### Screening crystals of space group P3m1 for a target elastic constant C33

Among 10 crystals of space group P3m1, a crystal with an elastic constant C33 of 246 GPa, within 10 GPa, was sought. Candidates were calculated one after another using MACE-MPA-0 in MACE 0.3.16.

Earlier calculations had already given volume per atom for every candidate. These values are listed below.

```
candidate  volume per atom (Å³)
SnPb2SeS2                27.492
TiCu                     14.641
VW2Mo3C6                 10.120
Al5InAsN5                13.020
HgSiBiN                  23.421
FeCoNi                   11.313
Si2Ge2SnC                19.942
Zn2GeO3                  13.940
Ga3AlN4                  11.442
SrZnAl2As                23.542
```

The choice was guided by earlier results for crystals of space group P3m1: in most of them, a larger volume per atom came with a lower elastic constant C33.

The first candidate was TiCu, with an elastic constant C33 of 197 GPa. The result was below the target, so the next candidate had a smaller volume per atom. This was Al5InAsN5 (13.020 Å³), which gave 251 GPa. Its result lay close enough to the target of 246 GPa, so this was the crystal that was looked for.